## Screening crystals of space group C222 that contain aluminium by maximum zone-centre phonon frequency without LO shift

Here is the search for a maximum zone-centre phonon frequency without LO shift of 321.0 cm⁻¹, within 2.0 cm⁻¹, among 12 crystals of space group C222 that contain aluminium. The maximum zone-centre phonon frequency without LO shift was calculated for one candidate at a time, with MACE-MPA-0 in MACE.

Earlier calculations already give us the volume per atom for every candidate, listed here:

| candidate | volume per atom (Å³) |
|---|---|
| Al8Cu2PtIr | 15.475 |
| Al8CoCu2Pt | 14.945 |
| Al4Cu2W3 | 14.500 |
| NbAl6W2 | 15.722 |
| Al8CuPtIr2 | 15.732 |
| Ta4Al11Ru | 15.416 |
| Al8NiRhIr2 | 15.917 |
| Al8CoCu3 | 14.557 |
| Ti2NbAl6 | 16.891 |
| TiAl8Au3 | 17.867 |
| Ta4Al11Rh | 15.376 |
| Ta2NbAl6 | 16.695 |

Past results for crystals of space group C222 that contain aluminium show the volume per atom and maximum zone-centre phonon frequency without LO shift moving in opposite directions for the most part, with a larger volume per atom generally meaning a lower maximum zone-centre phonon frequency without LO shift. That shaped the order of the search.

The first candidate was Al8CuPtIr2, with a maximum zone-centre phonon frequency without LO shift of 326.5 cm⁻¹. Too high, so I moved to a crystal with a larger volume per atom, namely Al8NiRhIr2 (15.917 Å³), which gave 357.9 cm⁻¹. With Al8NiRhIr2 the search went backwards, despite the rule of thumb, so the volume per atom evidently isn't everything. Being above the target, this pointed towards a larger volume per atom, so I took TiAl8Au3 next, with a volume per atom of 17.867 Å³, and got 314.9 cm⁻¹. The value falls short, which calls for a smaller volume per atom. Ti2NbAl6, with 16.891 Å³, gave 321.7 cm⁻¹. So this is the crystal in question, and the search ended after four runs.